The question for this entry: at which pressure does the density of Y2Al5BN8 (P3m1) reach 3.958 g/cm³, within 0.010 g/cm³? We answer it with PET-OMat-S calculations in UPET 0.3.1. The setup allows runs at 0, 3, 6 and 9 GPa and at nothing in between.

At 0 GPa the result is 3.820 g/cm³.

The current result is too low. It helps to recall that pressure raises the density. Following that, we moved to 6 GPa, with a result of 3.962 g/cm³.

That is close enough to 3.958 g/cm³ to count, so the search ends after two runs.